Search among 13 crystals of space group I-4m2 that contain phosphorus for a transverse speed of sound of 5.3 km/s, within 0.1 km/s. Each candidate is calculated separately with PBEsol, using Quantum ESPRESSO. For each candidate, the volume per atom is already available from previous calculations:

| candidate | volume per atom (Å³) |
|---|---|
| Ga2BP3 | 16.96 |
| AlB2AsP2 | 14.95 |
| GaB2PN2 | 9.55 |
| Sc2AsPO8 | 11.07 |
| GaB2P3 | 14.08 |
| Al2BAsP2 | 17.95 |
| YScP2O8 | 11.20 |
| In2BP3 | 20.02 |
| AlIn2AsP2 | 24.40 |
| Al2InAs2P | 23.59 |
| Al2GaAs2P | 21.98 |
| AlB2PN2 | 9.31 |
| AlIn2P3 | 23.55 |

Earlier results for crystals of space group I-4m2 that contain phosphorus show that those with a larger volume per atom mostly have a lower transverse speed of sound. This guides the choice of the next candidate.

First candidate: AlIn2AsP2, with 2.7 km/s. The value is below the target. The next candidate, GaB2P3, has a smaller volume per atom of 14.08 Å³ and yields 5.3 km/s. This is the crystal that was looked for. The search took two runs.